Runs at different values of the biaxial strain in the (0001) plane were performed with PBE+D3(BJ) in VASP 6.6.1 in order to bring the mean nearest-neighbour distance of Sn2TeS3 (P3m1) to 2.6502 Å, within 0.0020 Å. Runs can be carried out at -2.4, -1.2, 0, +1.2 and +2.4 % and at no other settings.

The first calculation, at 0 %, gives 2.6601 Å. The last value was found to be too high. This points to the side of −2.4 %, because stretching a crystal usually moves its atoms apart, and a value of 2.6419 Å was obtained with that setting. A linear estimate from the last two runs places the target at about −1.3 %. The calculation is therefore performed at −1.2 %, the closest available setting, and yields 2.6499 Å. The target value, 2.6502 Å, is thus reached within the tolerance, and the search was stopped.